To find which of 11 crystals that contain boron has a formation energy of −0.16 eV/atom within 0.03 eV/atom, calculations with PBE in Quantum ESPRESSO were carried out candidate by candidate. Each candidate's mean atomic mass, known beforehand, is shown below.

```
candidate     structure  mean atomic mass (u)
CoPtB2           Pmn2_1                    69
FeCoNi2B4          Pmm2                    34
GaBAs2              R3m                    58
B3AsN2             C2/m                    23
TaB2             P6/mmm                    68
ScTaB4             Pmmm                    45
BaSrLi8B4O12       Cmmm                    20
FeCoB2           Pmn2_1                    34
Ga2InBP4           P3m1                    49
YB6               Pm-3m                    22
FeB            I4_1/amd                    33
```

In the search, use was made of the tendency, seen in earlier results for crystals that contain boron, of a higher mean atomic mass to go mostly with a higher formation energy.

The first candidate is FeCoB2, whose formation energy was calculated as −0.36 eV/atom. This result is too low, so a candidate with a higher mean atomic mass was taken next: ScTaB4, with a mean atomic mass of 45 u. It gave −0.89 eV/atom. For ScTaB4, the value departed from the target, showing that the mean atomic mass is not all that matters. The search went on. A crystal with a higher mean atomic mass was needed after this low value, and TaB2, at 68 u, was calculated, giving −0.65 eV/atom. Too low a result led to the choice of a crystal with a higher mean atomic mass, namely CoPtB2 (69 u), which yielded −0.17 eV/atom. The search was accordingly concluded, this crystal being the one that was looked for.